The biaxial strain in its plane at which BSb (single layer) reaches a target mean nearest-neighbour distance

We ask at which biaxial strain in its plane the mean nearest-neighbour distance of BSb (single layer) reaches 2.178 Å, within 0.004 Å. We answer this with PBE calculations in the unnamed code. Calculations are available only at 0, +1.2, +2.4 and +3.6 %.

At 0 %, the first calculation yields 2.153 Å.

The current result is too low. It is known that stretching a crystal usually moves its atoms apart. This points to +1.2 %, which yields 2.179 Å.

With this result inside the tolerance, the search stops.

An interpolation between the runs places exactly 2.178 Å near +1.15 %.